# Solution: choosing the pressure that gives ZnNiN2Cl2 (Amm2) its wanted lattice parameter c

For ZnNiN2Cl2 (Amm2), find the pressure at which the lattice parameter c comes to 15.388 Å within 0.070 Å. Each run is a calculation with rev-vdW-DF2 in VASP. Results can be obtained for 0, 2, 4 and 6 GPa, and for no other settings.

Starting at 6 GPa, the result is 14.734 Å.

So far the result is too low, and pressure usually shortens the lattice parameters. This points to 2 GPa as the next setting. It gives 15.724 Å.

Drawing a straight line through the last two results puts the target at about 3.4 GPa, so 4 GPa is run next and gives 15.410 Å.

This meets the target: 4 GPa gives 15.410 Å, after three runs.